### Crystals with the Heusler structure that contain lead with a given elastic constant C12

Which of 12 crystals with the Heusler structure that contain lead has an elastic constant C12 of 32.70 GPa, within 5.00 GPa? The elastic constant C12 is calculated for one candidate at a time with PET-OMat-S in UPET 0.3.1.

From earlier calculations, the candidates have the following formation energies.

```
candidate  formation energy (eV/atom)
Ac2ZnPb                         -0.36
VNi2Pb                           0.22
Ni2RuPb                          0.43
VPd2Pb                          -0.01
LiSnPb2                         -0.11
FeRu2Pb                          0.39
CoAg2Pb                          0.48
VCo2Pb                           0.29
Li2InPb                         -0.27
CdCu2Pb                          0.23
ZnNi2Pb                          0.10
Li2CdPb                         -0.27
```

For crystals with the Heusler structure that contain lead, earlier results indicate that the elastic constant C12 mostly rises with the formation energy: a higher formation energy usually means a higher elastic constant C12. This informs the selection.

The first calculation, of LiSnPb2, yields 41.96 GPa. Too high, so the search turns to a lower formation energy, choosing Li2CdPb (-0.27 eV/atom), which gives 29.36 GPa. It is thus the crystal sought, found after two runs.